Which of 14 crystals that contain indium has an effective electron mass of 0.393 mₑ, within 0.010 mₑ? This is answered by calculating the effective electron mass of one candidate at a time, with LDA in SIESTA.

The table below lists the band gap of each candidate, taken from earlier calculations.

```
candidate,band gap (eV)
Ga4InAs2P3 (R3m),0.8
RbInTe2 (I4/mcm),0.9
Al3GaIn4Se5S3 (Pm),1.0
Al3InSbAs3 (Cm),0.7
Sc3InN4 (Cmmm),0.6
YInGe2O7 (C2),2.8
ScZn3InO6 (R3m),1.6
GaInS2 (P6_3mc),1.0
AlGaIn2As2P2 (P1),0.6
In2O3 (R-3c),1.1
AlGa3In4N8 (Pm),0.7
Al3In3As5P (P3m1),0.7
InF3 (ReO3 type),3.6
AlGa2In2N5 (R3m),0.8
```

For crystals that contain indium, the band gap and the effective electron mass have mostly risen together in earlier results. Those with a larger band gap tend to have a larger effective electron mass, and this guides the choice. First, Ga4InAs2P3 is calculated. Its effective electron mass is 0.067 mₑ. Too low, so the next choice is YInGe2O7, whose band gap is larger (2.8 eV). The result is 0.343 mₑ. The last result is too low, so a crystal with a larger band gap is next: InF3, whose band gap is 3.6 eV. It gives 0.390 mₑ. With this result the search is complete. It took three runs in total.